## Target electron affinity within a set of sheets that contain selenium

Using PySCF 2.15.1 with LDA, the electron affinity is calculated for candidates from 15 sheets that contain selenium, one at a time, until one reaches 5.2 eV within 0.1 eV. Prior to these calculations, all structures had been relaxed using PBE+D3(BJ). The band gap of each candidate is known from earlier calculations and is listed below.

| candidate | form | band gap (eV) |
|---|---|---|
| As4Se3S3 | single layer | 0.78 |
| BiSbTeSe2 | turned 180°, Se over Te | 0.56 |
| Bi4Te4SeS | 2 layers | 0.53 |
| ZrHfSe4 | 2 layers | 0.25 |
| ZrSeS | turned 180°, S over Se | 0.36 |
| GeSn3Se8 | 2 layers | 0.19 |
| Sn2SeS3 | 3 layers | 1.03 |
| WMoSe4 | 2 layers | 1.09 |
| W2TeSe3 | 2 layers | 1.02 |
| HfSe2 | 3 layers | 0.52 |
| WSe2 | 5 layers | 0.96 |
| ZrSe2 | single layer | 0.28 |
| WSeS | 4 layers | 0.83 |
| ZnPbSe2 | single layer | 1.30 |
| BiSb3Te2Se4 | single layer | 0.80 |

For sheets that contain selenium, previous results indicate that the electron affinity is mostly smaller where the band gap is larger, and the search makes use of this. W2TeSe3 is taken first, and its electron affinity is 3.5 eV. This is too low, so a crystal with a smaller band gap comes next: ZrHfSe4, whose band gap is 0.25 eV. It gives 5.4 eV. Drawing a straight line through the two latest results gives a band gap of about 0.33 eV. ZrSeS, with 0.36 eV, is the nearest of those remaining and gives 5.6 eV. The result for ZrSeS moved away from the target, against the rule of thumb, so the band gap is evidently not the only factor. The search continues. With the value above the target, a candidate with a larger band gap is needed, and Bi4Te4SeS (0.53 eV) gives 4.8 eV. A straight line through the two most recent results gives an estimated band gap of 0.44 eV for the target. HfSe2, whose band gap of 0.52 eV is the nearest available, gives 5.2 eV. The result is within tolerance of the target, which identifies this as the crystal sought.